The biaxial strain in the (0001) plane required for a given band gap of Al3Ga3AsP5 (P3m1)

The question considered here is at which biaxial strain in the (0001) plane the band gap of Al3Ga3AsP5 (P3m1) reaches 1.183 eV, to within 0.005 eV. It is answered by calculations with PBEsol in VASP 6.6.1. Calculations can be performed only at the following settings: -0.5, 0, +0.5 and +1 %.

The search begins at 0 %, where the value obtained is 1.150 eV. The value falls short of the target. One run alone does not indicate the direction of change, so a further run follows at +1 %, giving 1.202 eV.

A straight line through the last two runs reaches the target at about +0.63 %. The nearest available setting is +0.5 %, which gives 1.186 eV. This value lies within the tolerance, so no further runs are needed.